On the share of Pd replaced by Au required for a chosen lattice parameter b in SrPd2Ge2 (I4/mmm)

This study identifies, by calculation, the share of Pd replaced by Au required for the lattice parameter b of SrPd2Ge2 (I4/mmm) to equal 6.2227 Å within 0.0100 Å. All runs use r2SCAN as implemented in VASP 6.6.1. The settings considered here are limited to 0, 25, 50, 75 and 100 %.

The search begins at 75 %, where the value is 6.4016 Å.

The value is too high. Since one run alone does not show which way to proceed, a further run is made at 25 %, which yields 6.2813 Å.

A linear estimate based on the last two runs places the target near 1 %. The closest setting available is 0 %, which yields 6.2199 Å.

Agreement with 6.2227 Å is thus achieved within the tolerance, concluding the search after three runs.